# Required thickness of a film with (110) faces for a given electron affinity of LiF (rock salt)

I need the thickness of a film with (110) faces at which LiF (rock salt) has an electron affinity of 0.982 eV, with a tolerance of 0.002 eV. To find it I ran PBE calculations in CP2K 2026.2 at several settings. All structures used here had already been relaxed with PBEsol. The settings open to me are 4.3, 9.9, 15.6 and 21.3 Å. Nothing in between can be run.

A first calculation at 15.6 Å yields 0.976 eV. That is too low, and one run does not tell me which direction to go, so I tried 9.9 Å next. It gives 0.982 eV. That is within tolerance, so I stopped there.